For BeTe (zinc blende), the share of Te replaced by Se is sought at which the lattice parameter a equals 5.4919 Å to within 0.0200 Å. The runs were made in UPET 0.3.1 with PET-MAD-S 1.6+D3(BJ). Runs are possible at 0, 25, 50, 75 and 100 % and at no other settings.

A first run was made at 100 %, giving 5.1335 Å. Since the first run, at an extreme setting, gave a value that was too low, the settings on one side only are left. The next run is made with 75 %, giving 5.2589 Å.

A straight line through the last two runs reaches the target at about 29 %. The nearest available setting, 25 %, was run next and gave 5.5006 Å. This agrees with the target of 5.4919 Å within the tolerance. The search is therefore completed, after three runs.